Data for Al2NiRu (P4/mmm): volume per atom against strain along [001] under uniaxial stress

At which strain along [001] under uniaxial stress does the volume per atom of Al2NiRu (P4/mmm) reach 12.321 Å³, within 0.009 Å³? This is determined by calculations with LDA in VASP 6.6.1. No settings other than 0, +1.2, +2.4 and +3.6 % were considered in the calculations.

The search is started at 0 %, where 12.252 Å³ is obtained. The next run used +1.2 %, which gave 12.315 Å³. This setting was chosen on the side indicated by physics, since stretching a crystal usually gives it more volume and the preceding value was too low. This value lies within the tolerance, so the search was concluded after two runs.